HSE06 calculations in VASP locate the biaxial strain in the (001) plane that gives MgSe (zinc blende) a mean nearest-neighbour distance of 2.5559 Å, within 0.0020 Å. We can run calculations only at -3, -1.5, 0, +1.5 and +3 %.

The first run, at -1.5 %, gives 2.5659 Å.

The current result is too high, and stretching a crystal usually moves its atoms apart. The search therefore tries -3 % next and obtains 2.5572 Å. The result lies within the tolerance, which ends the search after two runs.